Adjusting biaxial strain in the (10-10) plane to set the volume per atom of NaBiO2 (R-3m)

The question was at which biaxial strain in the (10-10) plane the volume per atom of NaBiO2 (R-3m) reached 15.519 Å³, within 0.050 Å³. It was answered with SevenNet-0+D3(BJ) calculations in SevenNet. Runs were available for 0, +1.5, +3 and +4.5 %, and only for these.

Starting at 0 %, the calculation returned 14.929 Å³. It is known that stretching a crystal usually gives it more volume. With the value too low, +3 % was chosen next and gave 15.551 Å³. This was within the tolerance, and the search ended after two runs.